The task is to find, among 13 crystals of space group Cm, a crystal with an effective electron mass of 0.088 mₑ within 0.010 mₑ. We use PBE in SIESTA 5.4.2 and treat the candidates one by one. For each candidate, the band gap is already known from previous calculations. The table collects these values.

```
candidate    band gap (eV)
Y2ScInN4             0.946
GaIn2BN4             0.327
KLiMoO4              3.758
YAl2Ga2InN6          1.488
Ca2ZnCdO4            1.612
ScIn3N4              0.689
GaAlN2               2.834
LuScIn2N4            0.994
YScIn2N4             0.978
ZnHgS2               0.756
LiCu2Ag2Cl5          0.846
AlGaCd3SnO8          0.539
LuAl2GaO6            2.985
```

For crystals of space group Cm, previous results indicate that band gap and effective electron mass mostly rise together, so that a larger band gap points to a larger effective electron mass. This serves as a guide in the search. The first candidate is LuScIn2N4, and its effective electron mass comes out as 0.126 mₑ. The value lies above the target. We therefore choose Y2ScInN4, with a smaller band gap of 0.946 eV, and obtain 0.378 mₑ. The rule of thumb fails for Y2ScInN4, whose result lies further from the target. The band gap therefore does not determine everything, and we carry on. Since the result exceeds the target, the next candidate has a smaller band gap. We take AlGaCd3SnO8 (0.539 eV) and find 0.164 mₑ. Drawing a straight line through the two latest results, we expect the target at a band gap of roughly 0.394 eV. GaIn2BN4, with 0.327 eV, lies nearest among the rest. It yields 0.085 mₑ. The crystal therefore satisfies the condition, and the search stops here.